The question is which of the 15 crystals that contain nickel reaches a shear modulus of 57 GPa within 2 GPa. Each candidate gets its own calculation with EAM in LAMMPS 22 Jul 2025. The table below gives the mean nearest-neighbour distance of each candidate, taken from earlier calculations.

| candidate | structure | mean nearest-neighbour distance (Å) |
|---|---|---|
| NiAg3 | Pmm2 | 2.790 |
| FeCo2Ni | I-4m2 | 2.508 |
| Co6Ni5Cu | P3m1 | 2.500 |
| Fe4CoNiPt2 | R3m | 2.441 |
| CoNi2Mo | F-43m | 2.534 |
| NiCu8Ag6Pt | Pm | 2.608 |
| Ni5Pd | P-6m2 | 2.508 |
| Al4NiCu2 | R3m | 2.636 |
| Fe2CoNi4Pt | Pmm2 | 2.501 |
| FeNi6Pt | Fm-3m | 2.502 |
| Al3CoNi | R3m | 2.490 |
| Fe5Ni4Pt | Pmmm | 2.497 |
| CoNi5Pt2 | Immm | 2.531 |
| Fe4Ni7Pt5 | P-4m2 | 2.540 |
| Ni2PdPt | I4/mmm | 2.598 |

For crystals that contain nickel, earlier results link mean nearest-neighbour distance and shear modulus. A larger mean nearest-neighbour distance usually comes with a lower shear modulus. The next candidate is chosen on this basis. The first candidate is Ni5Pd. Its shear modulus comes out at 61 GPa. Since this exceeds the target, the search moves to a larger mean nearest-neighbour distance. CoNi5Pt2 has 2.531 Å and gives 67 GPa. CoNi5Pt2 moved the result the wrong way despite its mean nearest-neighbour distance. The mean nearest-neighbour distance does not decide everything. The search continues. Since the value was above the target, Ni2PdPt was tried next, with a larger mean nearest-neighbour distance of 2.598 Å. The result was 56 GPa. This crystal matches the target. The search ends after three runs.